### Matching a target effective hole mass within crystals that contain magnesium

Among 10 crystals that contain magnesium, I searched for one with an effective hole mass of 0.9 mₑ, to within 0.1 mₑ, calculating candidates one by one with PBE in CP2K.

For reference, here is the band gap of every candidate from earlier calculations.

| candidate | band gap (eV) |
|---|---|
| MgCd3Se4 (Amm2) | 0.860 |
| Mg4TeSeS2 (Cmmm) | 0.780 |
| MgZnCd2Se4 (I-4) | 1.017 |
| MgSnPb3Te2Se3 (Cm) | 0.457 |
| Mg6CdS7 (R-3m) | 1.879 |
| Mg2VAlO6 (Cc) | 2.991 |
| Mg6HgS7 (R-3m) | 0.853 |
| MgCd2SnS4 (Pmm2) | 1.223 |
| MgZn5O6 (P-4m2) | 0.930 |
| Mg6ZnS7 (R-3m) | 1.795 |

The choice is guided by earlier results for crystals that contain magnesium, where a larger band gap has mostly come with a larger effective hole mass.

The first candidate is MgZnCd2Se4, and its effective hole mass comes out as 0.2 mₑ. The result is too low. Next is Mg6ZnS7, whose band gap is larger at 1.795 eV, and it gives 0.9 mₑ. I stop at Mg6ZnS7, which gives 0.9 mₑ, close enough to 0.9 mₑ. I needed two runs.